To find the strain along [0001] under uniaxial stress at which ZnS (P6_3mc) attains a volume per atom of 19.690 Å³, within 0.020 Å³, we performed a series of PBE calculations with the unnamed code. Since runs are possible only at -4.5, -3, -1.5 and 0 %, the answer is restricted to these values.

We began at 0 %, where the calculation yields 20.170 Å³. It is known that stretching a crystal usually gives it more volume. As the current result was too high, this pointed to -3 % as the next setting, and the run there gave 19.851 Å³. From a linear estimate through the previous two runs, the target should lie at about -4.5 %. The closest setting that can be used is -4.5 %, and it gives 19.697 Å³. This value lies within the tolerance, so the search was complete after three runs.